To find the strain along [110] under uniaxial stress giving W3MoO12 (I4mm) a volume per atom of 13.902 Å³ (tolerance 0.005 Å³), a series of PBEsol calculations was run in VASP 6.6.1. Only the settings -2.4, -1.6, -0.8 and 0 % can be run.

A first calculation at 0 % yields 13.936 Å³.

Stretching a crystal usually gives it more volume, and the value so far is too high. The next run accordingly uses -0.8 % and yields 13.905 Å³. The result is within the tolerance, so no further runs are needed. Total: two runs.